### Status of the search among films with (0001) faces that contain oxygen for a wanted ionisation energy

My aim is a crystal among 8 films with (0001) faces that contain oxygen with an ionisation energy of 8.206 eV, give or take 0.100 eV. I run PBE+D3(BJ) calculations in GPAW 26.7.0 for one candidate after another. I did not relax the structures in this step. They come from an earlier relaxation with PBEsol.

Earlier calculations already provide the band gap of each candidate. I list these values here.

| candidate | crystal structure | film | band gap (eV) |
|---|---|---|---|
| Si2SO3(0001) | – | 7 Å, S at the surface | 2.93 |
| C5S2O8(0001) | – | 8 Å, S at the surface | 2.52 |
| SiO2(0001) | P3_221 | 5.5 Å | 3.60 |
| Se2C5O8(0001) | – | 8 Å, Se at the surface | 1.51 |
| Al2O3(0001) | R-3c | 13.0 Å | 4.92 |
| GeO2(0001) | P3_121 | 7.6 Å | 2.84 |
| Si2SeO3(0001) | – | 7 Å, Se at the surface | 2.40 |
| CO2(0001) | – | 8 Å, O at the surface | 5.35 |

I used a trend from earlier results for films with (0001) faces that contain oxygen. Those with a larger band gap mostly also have a higher ionisation energy.

First I calculated Si2SeO3(0001), and the ionisation energy is 6.437 eV. The value is too low. So the next pick is SiO2(0001), whose band gap is larger, at 3.60 eV. It gives 8.253 eV. With this result, I have found the crystal I was looking for, after two runs.